# Screening crystals with the zinc-blende structure for a chosen minimum direct gap

Among 11 crystals with the zinc-blende structure, we are looking for one with a minimum direct gap of 2.816 eV, within 0.100 eV. We compute the minimum direct gap for one crystal after another, using PBE0 in PySCF 2.15.1. One thing to keep in mind is that the structures were relaxed with PBEsol before these calculations were done. The table below gives the mean atomic mass of each candidate, which we know in advance.

```
candidate,mean atomic mass (u)
BSb,66
AgBr,94
BAs,43
ZnTe,96
TiC,30
AlAs,51
LiBr,43
HfC,95
CdSe,96
ScN,29
HgTe,164
```

Among crystals with the zinc-blende structure, earlier results show that a higher mean atomic mass mostly comes with a smaller minimum direct gap. This guides which candidate we try next. Starting with ScN, the minimum direct gap is 4.398 eV. Too high. BSb, whose mean atomic mass is 66 u, is higher in mean atomic mass and gives 4.444 eV. With BSb we actually got further from the target, which the rule of thumb didn't predict. Clearly the mean atomic mass doesn't decide everything. A higher mean atomic mass should bring the value down, so we try ZnTe (96 u) and find 2.785 eV. This is the one, so we stop the search here.